We look among 14 crystals of three elements for one with a maximum zone-centre phonon frequency without LO shift of 891.15 cm⁻¹, within 20.00 cm⁻¹. Each candidate is calculated separately with PET-OMat-S+D3(BJ) in UPET 0.3.1. Previous calculations have already given the bulk modulus of all candidates, summarised below.

| candidate | bulk modulus (GPa) |
|---|---|
| Sb4Te5Se (R-3m) | 35.6 |
| Zn2SeS (P-4m2) | 69.4 |
| ZnSnS3 (R-3) | 44.4 |
| Hf3Si3N8 (R-3m) | 232.0 |
| Cd2HgCl6 (C2/m) | 20.6 |
| Al5As2P3 (R3m) | 82.0 |
| RbMgSb (P4/nmm) | 23.5 |
| HfPtGe (half-Heusler) | 170.0 |
| Ga3InSb4 (P-4m2) | 47.9 |
| WMo2Si6 (C222) | 223.3 |
| CsZnAs (P-6m2) | 31.7 |
| YGaN2 (P-4m2) | 131.2 |
| SrTiO3 (cubic perovskite) | 175.2 |
| In2Se2S (P-3m1) | 39.9 |

For crystals of three elements, earlier results suggest a simple rule: a higher bulk modulus usually means a higher maximum zone-centre phonon frequency without LO shift. We let this rule steer the search.

We start with WMo2Si6 and obtain 436.97 cm⁻¹.

As the value falls short of the target, the next candidate is chosen with a higher bulk modulus. This is Hf3Si3N8 (232.0 GPa), which yields 898.17 cm⁻¹.

We have found the crystal we were looking for, after two runs.